Among 13 crystals of space group P3m1, we look for one with a lattice parameter a of 3.2170 Å, within 0.0500 Å. The lattice parameter a is calculated for one candidate at a time with PBE+D3(BJ) in SIESTA.

The following table shows the mean atomic mass of each candidate, a property available before the search begins.

```
candidate   mean atomic mass (u)
Zn5CdS6                       53
Zn4SeS3                       55
Mg2AsCl                       40
HgPbTeSe                     154
MgSnN2                        43
ZnHgSeS                       94
MgZn3Se2S2                    55
AlGa3In2P6                    54
MgGeN2                        31
Cd7HgTe2S6                    90
GaAlP2                        40
MgCdTe2                       98
AlGa3In2N6                    46
```

Previous results for crystals of space group P3m1 point to a pattern. Those with a higher mean atomic mass tend to have a larger lattice parameter a, and this pattern steers the search.

The calculation for GaAlP2, the first candidate, gives 3.8603 Å. This is too high, so the next candidate should have a lower mean atomic mass: MgGeN2, with 31 u. It gives 3.2401 Å. The value now falls within the accepted range around the target, so this is the crystal the search was after.